We look for a crystal with a formation energy of -0.4521 eV/atom, within 0.0300 eV/atom. There are 14 crystals that contain molybdenum to choose from. Each candidate is calculated on its own, with PET-OMat-S in UPET 0.3.1.

We already know the mean nearest-neighbour distance of every candidate from earlier calculations:

```
candidate   structure  mean nearest-neighbour distance (Å)
TaNb3Mo2C3       P3m1                                 2.17
Zr2TiMoB8        Pmmm                                 2.02
WMo5             P2/m                                 2.74
VMoC             P3m1                                 2.06
TiMo2CN2        P-3m1                                 2.14
VNi4Mo           Pmmn                                 2.53
Ti2VMo2N5        I4mm                                 2.09
CrMo2N3        Cmc2_1                                 2.10
Ta5Mo3            R32                                 2.67
TaMo3CN            Cm                                 2.12
TiW2MoSi8        Cmmm                                 2.62
TaMo3N2          C2/m                                 2.12
TiMoSiC           R3m                                 2.25
TiMo2          I4/mmm                                 2.70
```

This rule holds for crystals that contain molybdenum in earlier results: if the mean nearest-neighbour distance is larger, the formation energy is mostly higher too. It guides the search.

The search begins with Ta5Mo3, which gives -0.0187 eV/atom. This is too high. So we pick a crystal with a smaller mean nearest-neighbour distance: TiMoSiC, with 2.25 Å. It gives -0.4426 eV/atom. The search ends here, after two runs. This is the crystal we looked for.